This entry searches for the share of Cd replaced by Zn at which the shear modulus of Cd8TeSe3S4 (Pm) is 20.96 GPa, allowing 0.60 GPa. PET-OMAD-S calculations in UPET supply the values. The calculations can be set up at 12.5, 50, 87.5 and 100 %, and at no other settings.

I start at 100 %, which gives 29.40 GPa. The value from the first run, taken at an end of the range, was too high. The settings left to try all lie on the same side of it. Of these, 87.5 % is next, with a result of 26.47 GPa.

A straight line through the last two runs reaches the target at about 64 %. The nearest available setting is 50 %, which gives 21.14 GPa. The target of 20.96 GPa is now met within the tolerance, so the search ends after three runs.